The biaxial strain in the (11-20) plane is sought at which Y2ScInN4 (R3m) has a mean nearest-neighbour distance of 2.3392 Å, within 0.0030 Å, using calculations with PBEsol in VASP 6.6.1. Calculations are available only at -2.4, -1.2, 0, +1.2 and +2.4 %.

A first calculation at -2.4 % gives 2.2795 Å. The value so far is too low. Since stretching a crystal usually moves its atoms apart, the next setting is -1.2 %, which gives 2.3072 Å. By a linear estimate from the last two runs, the target lies at about +0.2 %. The nearest setting, 0 %, yields 2.3342 Å.

The step moved toward the target without reaching it. Going further, to +2.4 %, gives 2.3473 Å. Drawn through the last two runs, a straight line meets the target at about +0.9 %. The next run is at +1.2 %, the nearest setting, and gives 2.3408 Å. This falls within the tolerance, which concludes the search.